We want to find the share of Sn replaced by Pb at which the longitudinal speed of sound of SnTe (rock salt) comes to 3.395 km/s, to within 0.030 km/s, and use r2SCAN+rVV10 calculations in the unnamed plane-wave code for this purpose. We cannot choose the setting freely, because runs are possible only at 0, 25, 50, 75 and 100 %.

At 0 %, the starting point, the result is 3.713 km/s. Since the first run, made at the end of the range, gave a value that was too high, every setting that could lower it lies on the same side. We take 50 % next and find 3.404 km/s. This is within the tolerance of the target, so the search ends here.